Which of 15 crystals of space group Pmmm had a bulk modulus of 250 GPa, within 8 GPa? We calculated one candidate after another with PET-OMat-S in UPET.

Each candidate's mean nearest-neighbour distance, taken from earlier calculations, is given in the table.

| candidate | mean nearest-neighbour distance (Å) |
|---|---|
| CoCuAgPt | 2.6406 |
| NbAlB4 | 1.9678 |
| Co2NiPt | 2.4647 |
| Mn2Al4NiHg | 2.6188 |
| LiLaVAs2 | 2.7053 |
| Mg3CdTe2Se2 | 2.8792 |
| TaCoRhIr | 2.7010 |
| MnCrB4 | 1.9041 |
| Ti2V2Si3Ge | 2.5479 |
| Co3PdSi8 | 2.3342 |
| AlNiAgPt | 2.6577 |
| Ni2AuIr | 2.5757 |
| MnFe2Ni5Ir4 | 2.5645 |
| NbV3Si4 | 2.5270 |
| Mg2Cd2Te3Se | 2.9285 |

The choice was guided by earlier results for crystals of space group Pmmm: a larger mean nearest-neighbour distance mostly went with a lower bulk modulus.

1. First, NbV3Si4 was calculated and gave 167 GPa.
2. The value fell short of the target, so we moved to a smaller mean nearest-neighbour distance and took Co3PdSi8 (2.3342 Å), which gave 145 GPa.
3. For Co3PdSi8, the value went the wrong way, which showed that the mean nearest-neighbour distance was not the only factor. We carried on. To bring the value up, we picked MnCrB4, with a smaller mean nearest-neighbour distance of 1.9041 Å, and obtained 248 GPa.

With this result the crystal was identified, and the search was complete.